We set out to find which biaxial strain in the (100) plane gives Si6GeC (Cm) a mean nearest-neighbour distance of 2.1413 Å, within 0.0020 Å, by calculating with optB88-vdW in SIESTA. Any answer has to come from a short list, since runs are available at -3.6, -2.4, -1.2 and 0 % and nowhere in between.

A first calculation at 0 % comes out at 2.1795 Å. At this point the value is too high. It is well established that stretching a crystal usually moves its atoms apart, so -1.2 % is the sensible next step. It gives 2.1665 Å. If the last two results are joined by a straight line, the target lies at about -3.5 %. The nearest setting available, -3.6 %, gives 2.1418 Å. That lies within the tolerance, and no further runs are needed.